We want the biaxial strain in the (11-20) plane at which the in-plane stress of Al5GaN6 (P31m) reaches 5.631 GPa, within 0.700 GPa, and we find it with PBE calculations in VASP. The settings we can actually compute are -2, -1, +1 and +2 %, and that is the full list.

We start at +2 % and get 7.517 GPa.

Right now we are too high. Here the physics helps: more stretching needs more tensile stress. That points us to +1 %, which gives 3.854 GPa.

Here the search runs out of settings. 5.631 GPa sits between what +1 % and +2 % give, and those two are neighbours, but each falls outside the tolerance. The best we have is +1 % at 3.854 GPa. A straight line between their results crosses 5.631 GPa near +1.5 %.